Target: a density of 3.179 g/cm³, within 0.100 g/cm³, among 10 crystals of space group P3m1. Each candidate is calculated in turn with LAK in VASP 6.6.1. Known values of the mean atomic mass for the candidates:

\begin{tabular}{lr}
\hline
candidate & mean atomic mass (u) \\
\hline
Hg2TeSe & 151.9 \\
Cd2TeSe & 107.8 \\
AlGaIn2P4 & 56.3 \\
MgCdSe2 & 73.7 \\
GaAlAs2 & 61.6 \\
Ta4PtSnC4 & 108.6 \\
HfTi2SiC4 & 43.8 \\
Si5C3 & 22.1 \\
Zn2TeSe & 84.3 \\
AlGaIn2N4 & 47.8 \\
\hline
\end{tabular}

For crystals of space group P3m1, earlier results show mean atomic masses and densities rising together in most cases, and the choice of candidates follows this. The density of MgCdSe2, the first candidate, comes out as 4.292 g/cm³. Too high, so we move to a lower mean atomic mass: AlGaIn2P4, with 56.3 u, gives 3.933 g/cm³. Since the value exceeds the target, HfTi2SiC4 follows, with a lower mean atomic mass (43.8 u) and a result of 5.446 g/cm³. Against the rule of thumb, HfTi2SiC4 moved the result away from the target. The mean atomic mass is not all that counts, and the search goes on. Since the value exceeds the target, Si5C3 follows, with a lower mean atomic mass (22.1 u) and a result of 3.203 g/cm³. This crystal satisfies the target within tolerance and is the one sought.